Our target is an electron affinity of 3.059 eV, with a tolerance of 0.070 eV, somewhere among 10 films with (010) faces. We calculate the candidates one by one with r2SCAN+rVV10 in VASP. Before these calculations, the structures had been relaxed with PBEsol. The table below lists the band gap of every candidate, as known from earlier calculations.

```
candidate        crystal structure                     film  band gap (eV)
Al3InBi3As(010)                 Cm                   11.1 Å            0.5
Li2AlGaO4(010)                C2/m                    4.3 Å            2.5
ZrHfO4(010)                 P2_1/m                    7.1 Å            4.0
In2IBr(010)                   Amm2                    9.3 Å            1.5
Ge3TeSeS(010)                   Cm                    7.9 Å            0.9
BaSn2PbS4(010)                   –  12 Å, Pb at the surface            2.1
CaMgSi(010)                      –   9 Å, Mg at the surface            0.5
AlGaInN3(010)                   Cm                   14.7 Å            1.6
ScTaO4(010)                   P2/c                   11.4 Å            4.5
BaCaSn2S4(010)                   –  12 Å, Ca at the surface            2.1
```

Among films with (010) faces, a larger band gap has mostly gone with a smaller electron affinity in earlier results, and the search uses this to choose the next candidate.

1. The first candidate is AlGaInN3(010), and its electron affinity comes out as 3.831 eV.
2. The result is above the target. We move to a crystal with a larger band gap, Li2AlGaO4(010) at 2.5 eV, and obtain 3.101 eV.

Its result is within the tolerance, so the search stops here with this crystal as the answer.